What biaxial strain in the (001) plane puts the density of TiTa2Co8Ir (Cm) at 12.348 g/cm³? Within 0.040 g/cm³ is good enough. We try settings one by one with PBE in VASP. The choices are -2, -1, 0, +1 and +2 %. Those are the only settings we can run.

The first run is at 0 %, and it gives 12.146 g/cm³. Right now we are too low. Here is the physics: stretching a crystal usually lowers its density. That points to −2 %. The result is 12.511 g/cm³.

Put a straight line through those two points. The target sits at roughly −1.1 %. We run −1 %, the nearest setting, and get 12.326 g/cm³. That is close enough to 12.348 g/cm³. The search is done after three runs.